# Searching crystals of space group I-42d for a target band gap

We search 14 crystals of space group I-42d for a band gap of 2.098 eV within 0.100 eV, calculating each candidate separately with r2SCAN+D4 in the unnamed code. The following table lists the volume per atom for each candidate, taken from earlier calculations.

```
candidate  volume per atom (Å³)
Zn2SeS                    20.85
In2AsP                    26.81
CdSiBi2                   33.21
Mg2SeS                    24.18
GaCuSe2                   21.53
LiInSe2                   25.96
LiAlSe2                   22.88
GaAlP2                    20.21
Hg2SeS                    27.41
LiGaSe2                   22.99
LiGaS2                    19.69
Cd2SeS                    26.74
InAgSe2                   27.74
AlGaBi2                   31.78
```

For crystals of space group I-42d, earlier results link a larger volume per atom to a smaller band gap in most cases, and the choice of the next candidate follows this trend. First, we calculate Zn2SeS and obtain 2.292 eV. That is too high, so the next candidate has a larger volume per atom: LiAlSe2, at 22.88 Å³. It gives 3.511 eV. The result for LiAlSe2 moves away from the target, against the rule of thumb, so the volume per atom is not all that counts. To bring the value down, the next candidate is In2AsP, with a larger volume per atom of 26.81 Å³. It gives 0.601 eV. A linear estimate through the last two results gives a volume per atom of about 24.79 Å³ for the target. Mg2SeS, at 24.18 Å³, comes closest among those left and yields 3.683 eV. A straight line through the last two results puts the target at a volume per atom of about 25.53 Å³. Among the remaining candidates, LiInSe2 comes nearest (25.96 Å³), and it gives 2.149 eV. This crystal reaches the target of 2.098 eV within the tolerance, and the search stops.